For Li (bcc), the pressure was sought at which the density equalled 0.615 g/cm³ to within 0.005 g/cm³. All runs used r2SCAN in GPAW 26.7.0. The calculations could be set up at 0, 1, 2 and 3 GPa and at no other settings.

The first run, at 3 GPa, gave 0.646 g/cm³. Because pressure raises the density, and because the value so far was too high, the search continued with 1 GPa. This run gave 0.583 g/cm³. The last two runs, joined by a straight line, indicated about 2.0 GPa. At 2 GPa, the closest available, the result was 0.616 g/cm³. The result met the target of 0.615 g/cm³ within the tolerance, so no further runs were made.